This search looks for a substitution energy of 2.756 eV, within 0.100 eV, among 11 phosphorus-doped crystals, calculating one candidate at a time with MACE-MPA-0 in MACE 0.3.16. Earlier calculations provide these changes in volume per atom for the candidates:

| candidate | crystal structure | defect | change in volume (%) |
|---|---|---|---|
| MgAl2O4 | Cmcm | P-doped, cell of 70 atoms | 3.03 |
| Cu4SbAs | P4mm | P-doped, +2.25% biaxial strain in the (001) plane, cell of 24 atoms | -0.79 |
| Zn5CdO6 | P3m1 | P-doped, cell of 36 atoms | 2.74 |
| Ta2N | CdI2 type | P-doped, cell of 27 atoms | 2.83 |
| YAs | rock salt | P-doped, cell of 32 atoms | -0.56 |
| Ba2CuHgS4 | P4/mmm | P-doped, cell of 32 atoms | -0.70 |
| ZrTiN2 | P4/mmm | P-doped, cell of 32 atoms | 2.40 |
| Si3Sn | R3m | P-doped, cell of 28 atoms | -0.18 |
| ZnS | wurtzite | P-doped, cell of 36 atoms | 0.41 |
| Ga3AlN4 | P3m1 | P-doped, cell of 32 atoms | 4.16 |
| AlGa4Sb5 | Cm | P-doped, cell of 30 atoms | -2.46 |

In earlier results for phosphorus-doped crystals, those with a larger change in volume per atom mostly have a higher substitution energy. The choice of candidate follows this trend. The first run, on P-doped MgAl2O4, yields 9.687 eV. The value exceeds the target, which points to a smaller change in volume per atom. P-doped AlGa4Sb5, with -2.46 %, gives -0.343 eV. A straight line through the last two results puts the target at a change in volume per atom of about -0.76 %. Of the remaining candidates, P-doped Cu4SbAs comes nearest, at -0.79 %, and gives 0.151 eV. The value falls short of the target, which points to a larger change in volume per atom. P-doped ZrTiN2, with 2.40 %, gives 2.699 eV. With this result, the crystal sought is found after four runs.